## Matching a required density within a set of crystals of space group P3m1 that contain sulfur

The task is to pick out, from 15 crystals of space group P3m1 that contain sulfur, a crystal whose density is 6.048 g/cm³ within 0.200 g/cm³. Candidates are run one after another with PET-OMat-S+D3(BJ) in UPET. The table gives the mean atomic mass of every candidate, already known before the search.

```
candidate      mean atomic mass (u)
Al3GaIn4Se6S2                 71.74
Mg2TeS                        52.07
BaBeS2                        52.62
Ga4TeSeS2                     68.70
VSnS4                         49.65
W4Se5S3                      102.20
W3MoSe6S2                     98.78
TiSnSeS3                      56.95
Zr2SeS3                       59.60
GeSnSeS3                      61.08
Cd6Se5S                       91.78
TiSnSe2S2                     64.77
GaIn3Se3S                     85.39
Mg8TeSe3S4                    42.95
Hf2Se3S                      104.33
```

Within crystals of space group P3m1 that contain sulfur, earlier results suggest that a higher mean atomic mass mostly means a higher density. Candidates picked with that in mind. Began with Zr2SeS3 and got 4.401 g/cm³. Going to a higher mean atomic mass because the value is too low: Al3GaIn4Se6S2, mean atomic mass 71.74 u, result 4.616 g/cm³. Since the last result is too low, tried GaIn3Se3S (a higher mean atomic mass, 85.39 u) and got 5.168 g/cm³. Too low, so next a crystal with a higher mean atomic mass: W3MoSe6S2 (mean atomic mass 98.78 u), which gives 8.494 g/cm³. From a linear estimate the target should lie at a mean atomic mass of about 88.93 u. The nearest candidate still untried is Cd6Se5S, at 91.78 u, which gives 5.421 g/cm³. Search closed without a match. Going by the results so far and the rule used to guide the search, the crystal sought should have a mean atomic mass between 91.78 u and 98.78 u, but none of the untried candidates falls in that range. Closest result: Cd6Se5S, at 5.421 g/cm³.